Finding the strain along [100] under uniaxial stress that gives HfTiN (Cmmm) a chosen volume per atom

The question is at which strain along [100] under uniaxial stress the volume per atom of HfTiN (Cmmm) reaches 13.86 Å³, within 0.01 Å³. Calculations with PET-OMat-S in UPET are used to answer it. The accessible settings are limited to -1.5, -1, -0.5 and 0 %.

At 0 %, the first calculation gives 13.95 Å³.

The value so far is too high. It is known that stretching a crystal usually gives it more volume. The next run therefore uses −0.5 %, which gives 13.89 Å³.

The right direction is now known, but more is needed. The next run at −1.5 % gives 13.80 Å³.

The last two runs define a straight line that meets the target at roughly −0.83 %. The setting −1 % lies closest to this. It gives 13.84 Å³.

The neighbouring settings −1 % and −0.5 % bracket the target of 13.86 Å³. Neither result lies within the tolerance. The closer of the two is −1 %, with 13.84 Å³. A straight line between the two results reaches the target at about −0.80 %.